Longitudinal speed of sound as a selection criterion for crystals that contain aluminium

Which of 13 crystals that contain aluminium has a longitudinal speed of sound of 6.62 km/s, within 0.20 km/s? The longitudinal speed of sound is calculated for one candidate at a time with PBEsol in VASP.

The following table gives, for each candidate, the mean nearest-neighbour distance as found in earlier calculations.

| candidate | mean nearest-neighbour distance (Å) |
|---|---|
| AlBP2 (R3m) | 2.0763 |
| Y3Sc2AlN6 (P2/m) | 2.2585 |
| Sc2AlGaN4 (Pmmm) | 2.1477 |
| AlNi (C2/m) | 2.4313 |
| AlCuSe2 (I-42d) | 2.3982 |
| Al3BAs2P2 (Pm) | 2.2192 |
| Al3GaSb2As2 (Amm2) | 2.5301 |
| AlB3P4 (P-4m2) | 2.0296 |
| BeAl2SiN4 (I-42m) | 1.7967 |
| AlInP2 (P-4m2) | 2.4202 |
| TiAlCu (P3m1) | 2.6563 |
| AlGa3P4 (P3m1) | 2.3555 |
| AlGeP (P3m1) | 2.3764 |

Earlier results for crystals that contain aluminium show that those with a larger mean nearest-neighbour distance mostly have a lower longitudinal speed of sound. This guides the choice of candidate.

For Sc2AlGaN4, the first candidate, the longitudinal speed of sound comes out at 9.28 km/s.

With the result above the target, AlNi follows, having a mean nearest-neighbour distance of 2.4313 Å, which is larger. Its result is 6.71 km/s.

As the value meets the target of 6.62 km/s within the tolerance, the search ends with this crystal.